Here is how I searched the 11 crystals of space group Amm2 for one with a band gap of 5.19 eV, to within 0.09 eV. Each band gap was calculated separately with PBE0 in the unnamed code. The geometries come from an earlier relaxation with PBE, not from these calculations. For every candidate the mean atomic mass was already available, as the table below shows.

| candidate | mean atomic mass (u) |
|---|---|
| NaZr2BiO6 | 51.0 |
| Zr2TiPb3O9 | 66.4 |
| Ta2NbVO10 | 47.6 |
| Ta2NbBiO10 | 58.8 |
| NaYZr2O6 | 39.0 |
| ZrWO5 | 50.7 |
| Ta2NbSbO10 | 52.6 |
| NaScZr2O6 | 34.6 |
| Ta2NbPO10 | 46.1 |
| Ta2NbAsO10 | 49.3 |
| Sr2HfTiO6 | 49.8 |

For crystals of space group Amm2, earlier results show the mean atomic mass and band gap mostly move in opposite directions: where the mean atomic mass is higher, the band gap is mostly smaller. That guided the choice. For NaZr2BiO6, the first one I calculated, the result was 5.42 eV. To bring the value down, the next candidate needed a higher mean atomic mass, so I took Ta2NbSbO10 (52.6 u), which gave 5.22 eV. That makes this crystal the one being looked for, and the search stops here.